## Mg3ZnO4 (Cmmm): which biaxial strain in the (001) plane gave the minimum direct gap we were after

What we set out to find was the biaxial strain in the (001) plane that brought the minimum direct gap of Mg3ZnO4 (Cmmm) to 3.57 eV within 0.01 eV, using LDA calculations in GPAW. All the crystal structures had been relaxed beforehand with PBEsol, and those were the structures the calculations used. Only the settings -3, -2, -1 and 0 % are admissible for the calculations.

Our first try was at -3 %, which came out at 3.65 eV.
That first run, at the outermost setting, gave a value that was too high. Nothing lay past it, so we went the other way to -2 %, and the result was 3.57 eV.
This result was close enough to the target of 3.57 eV, and the search ended after two runs.